The task is to find the pressure at which the lattice parameter a of K2InAuI6 (P4/mmm) reaches 5.79 Å, within 0.02 Å. PBE calculations in Quantum ESPRESSO provide the answer. The available runs cover 0, 2, 4 and 6 GPa and no settings in between.

Starting at 0 GPa, the result is 5.92 Å. The current result is too high, and pressure usually shortens the lattice parameters. The search therefore tries 4 GPa next and obtains 5.68 Å. From the last two runs, a linear estimate gives about 2.2 GPa. The closest setting is 2 GPa, and it gives 5.78 Å. The result lies within the tolerance, which ends the search after three runs.